Si3Ge7 (R3m): finding the biaxial strain in the (11-20) plane that gives the wanted mean nearest-neighbour distance

We want the mean nearest-neighbour distance of Si3Ge7 (R3m) to be 2.435 Å, give or take 0.001 Å. The setting we change is the biaxial strain in the (11-20) plane. Each run is a PBE calculation in VASP. The calculations can be done at -0.5, 0, +0.5 and +1 %. No other settings are available.

First run: at 0 %, we get 2.431 Å. The last value was too low. Since stretching a crystal usually moves its atoms apart, the right move is toward +1 %. The result there is 2.442 Å. From the last two runs, a linear estimate puts the target at about +0.36 %. We take +0.5 %, the closest available. It gives 2.437 Å. The target of 2.435 Å is bracketed by 0 % and +0.5 %, which are neighbouring settings. Both results still fall outside the tolerance. We report +0.5 % as the closest, with 2.437 Å. If we draw a straight line between the two results, the target sits at about +0.33 %.